Screening crystals of space group P-6m2 by maximum atomic spin moment

Target: a maximum atomic spin moment of 0.600 μB, within 0.090 μB, among 9 crystals of space group P-6m2. Candidates were calculated one by one with LAK in VASP. The geometries used here come from an earlier relaxation with r2SCAN. Earlier calculations give the density of states near the Fermi level of each candidate:

<table>
<tr><th>candidate</th><th>DOS within 0.2 eV of the Fermi level (states/eV per atom)</th></tr>
<tr><td>Co6NiAg</td><td>0.48</td></tr>
<tr><td>Co6NiPt</td><td>0.55</td></tr>
<tr><td>Ta2Nb2CrN5</td><td>0.22</td></tr>
<tr><td>Mn4AsC2Cl</td><td>0.47</td></tr>
<tr><td>Fe4AsC2Cl</td><td>0.51</td></tr>
<tr><td>Fe9Ni</td><td>1.01</td></tr>
<tr><td>Co6NiIr</td><td>0.69</td></tr>
<tr><td>NiAg9</td><td>0.38</td></tr>
<tr><td>NiCu9</td><td>0.38</td></tr>
</table>

Earlier results for crystals of space group P-6m2 suggest that the maximum atomic spin moment is mostly larger where the density of states near the Fermi level is higher, and the search uses this as a guide.

The search starts with Co6NiIr, giving 1.981 μB. That is too high, so next is a crystal with a lower density of states near the Fermi level: NiAg9, at 0.38 states/eV per atom. It gives 0.688 μB. So this is the one, and the search is complete after two runs.